Setting the volume per atom of Ti3TaAl8 (Cm) by share of Ti replaced by Nb

Using CP2K 2026.2 at the PBEsol level, we searched for the share of Ti replaced by Nb giving Ti3TaAl8 (Cm) a volume per atom of 15.78 Å³, within 0.02 Å³. The settings open to us are limited to 0, 33.3, 66.7 and 100 %.

The run at 100 % comes out at 16.12 Å³.

Starting from an extreme setting gave a value above the target. That leaves only the settings on one side, and 66.7 % comes next, at 16.00 Å³.

A straight line through the last two runs reaches the target at about 6 %. The nearest available setting is 0 %, which gives 15.79 Å³.

That falls within the tolerance, which ends the search after three runs.